The aim was to find which of 10 crystals that contain antimony had a linear thermal expansion coefficient at 300 K of 5.3 ×10⁻⁶/K, within 0.1 ×10⁻⁶/K. The linear thermal expansion coefficient at 300 K was calculated for one candidate at a time with PBEsol in VASP.

Before the search, the formation energy of each candidate was already known from earlier calculations:

| candidate | formation energy (eV/atom) |
|---|---|
| GaIn2SbAs2 (I-4m2) | -0.145 |
| In4SbAs3 (P-43m) | -0.147 |
| LiSbTe2 (R-3m) | -0.446 |
| B6Sb5As (Cm) | 0.325 |
| Al2GaSb3 (P3m1) | -0.113 |
| In4SbAs2P (R3m) | -0.138 |
| Ta6SnSb (Pm-3) | -0.115 |
| In4SbP3 (P-43m) | -0.129 |
| In2SbP (R3m) | -0.082 |
| Ga3Sb2P (Imm2) | -0.180 |

Earlier results for crystals that contain antimony showed that those with a higher formation energy mostly had a smaller linear thermal expansion coefficient at 300 K. This guided the choice of candidates. The first calculation, for GaIn2SbAs2, gave a linear thermal expansion coefficient at 300 K of 5.7 ×10⁻⁶/K. Since the value was too high, In4SbP3 was calculated next, as its formation energy of -0.129 eV/atom was higher. The result was 4.9 ×10⁻⁶/K. To raise the value, a lower formation energy was needed. In4SbAs2P, with a formation energy of -0.138 eV/atom, came next and gave 5.3 ×10⁻⁶/K. The value was within the tolerance, so this crystal was taken as the result of the search.